The task is to find, among 13 films with (110) faces that contain copper, a crystal with a surface energy of 1.2 J/m², to within 0.1 J/m², calculating one candidate at a time with MEAM in LAMMPS.

Here is the mean nearest-neighbour distance for each candidate, taken from earlier calculations:

```
candidate    crystal structure    film  mean nearest-neighbour distance (Å)
Cu(110)                    fcc   9.0 Å                                2.485
NiCu2(110)            fluorite  11.4 Å                                2.360
Cu3Pt(110)                Pmmm   8.7 Å                                2.522
Cu2Pt(110)                Immm  10.9 Å                                2.565
NiCu5(110)                C2/m   9.8 Å                                2.496
CuPt(110)                 P4mm   7.7 Å                                2.568
Ni2Cu3(110)             I4/mmm   5.3 Å                                2.485
CuPd(110)            CsCl type  10.5 Å                                2.507
CoCu2(110)            fluorite   3.9 Å                                2.376
NiCu(110)               P4/mmm   5.3 Å                                2.481
CuPt3(110)                Pmmm   6.8 Å                                2.689
CoCu3(110)              P4/mmm   7.0 Å                                2.480
NiCu3(110)                Pmmm   4.2 Å                                2.448
```

Among earlier results for films with (110) faces that contain copper, those with a larger mean nearest-neighbour distance mostly have a higher surface energy, so that is what guides the choice here. Our first pick is Cu(110). It comes out at 1.4 J/m². The result is too high, so a crystal with a smaller mean nearest-neighbour distance comes next: NiCu3(110), with a mean nearest-neighbour distance of 2.448 Å. It gives 1.2 J/m². So the search stops here, since this crystal is the one we were after, found after two runs.